The strain along [100] under uniaxial stress at which Si2N2O (Cmc2_1) reaches a given minimum direct gap

For Si2N2O (Cmc2_1), the question is which strain along [100] under uniaxial stress brings the minimum direct gap to 6.454 eV, within 0.020 eV. Runs with HSE06 in VASP settle it. A word on the structures: they were relaxed with PBE before the calculations reported here. Only a discrete set of settings can be examined here, namely -2, -1, 0, +1 and +2 %.

We begin at -1 % and obtain 6.526 eV.
Since the value is too high and a single run gives no direction, a further run follows at -2 %. It gives 6.592 eV.
A straight line through the last two runs reaches the target at about +0.1 %. The nearest setting available is 0 %, which gives 6.450 eV.
The target of 6.454 eV is thus met within the tolerance, and the search ends.

The following table summarizes the runs just described, listed in the order in which they were made.

```json
[
  {"strain (%)": -1, "minimum direct gap (eV)": 6.526},
  {"strain (%)": -2, "minimum direct gap (eV)": 6.592},
  {"strain (%)": 0, "minimum direct gap (eV)": 6.450}
]
```